Using VASP with r2SCAN, we calculate the minimum direct gap of 13 crystals of space group P31m, one at a time, until one reaches 3.549 eV within 0.090 eV.

The table below gives the known mean atomic mass of every candidate.

```
candidate,mean atomic mass (u)
Zn6Te5S,88.5
Cs4Au6S5,124.9
Ca6P3Br2Cl,44.1
Ca6As3Br2Cl,55.0
Ga6SbAs5,76.2
In6P5N,71.5
Ca3Zn2CdSe3S3,58.0
Ca6Bi3Br2Cl,88.6
Ca6Sb3Br2Cl,66.8
Si5SnC6,27.6
ZnCd5Te6,116.1
Al6AsN5,25.6
Mg3Zn2CdO6,34.3
```

For crystals of space group P31m, earlier results suggest that the minimum direct gap is mostly smaller where the mean atomic mass is higher, and the search follows this trend.

Our first calculation, for Mg3Zn2CdO6, yields 1.821 eV.

Since the value falls short, we try Al6AsN5, whose mean atomic mass is lower at 25.6 u. It gives 3.504 eV.

With this result the crystal meets the target of 3.549 eV, and we stop after two runs.